Among 8 crystals that contain copper, we seek one whose maximum zone-centre phonon frequency without LO shift is 123 cm⁻¹, within 8 cm⁻¹. Calculations with r2SCAN in VASP 6.6.1 check the candidates one at a time.

The table below gives the mean atomic mass of each candidate, which is known in advance.

| candidate | mean atomic mass (u) |
|---|---|
| Nb2AlCu (Pmmm) | 69 |
| CdCu (CsCl type) | 88 |
| BaCu2As2 (I4/mmm) | 83 |
| CuAu2Sn (Heusler) | 144 |
| Hf2Cu (I4/mmm) | 140 |
| AlInCu2O4 (P-3m1) | 42 |
| CoCu (CsCl type) | 61 |
| NiCu2 (fluorite) | 62 |

Among crystals that contain copper, a higher mean atomic mass mostly goes with a lower maximum zone-centre phonon frequency without LO shift, according to earlier results. The search uses this to pick the next candidate. First up is BaCu2As2, with a maximum zone-centre phonon frequency without LO shift of 196 cm⁻¹. That is too high. So the next crystal should have a higher mean atomic mass. We pick CdCu, with 88 u. It gives 166 cm⁻¹. Too high. Hf2Cu has a higher mean atomic mass, namely 140 u, so it comes next. It gives 163 cm⁻¹. To bring the value down, we need a higher mean atomic mass. CuAu2Sn has 144 u and gives 118 cm⁻¹. The result is within the tolerance of the target value. This crystal is the answer.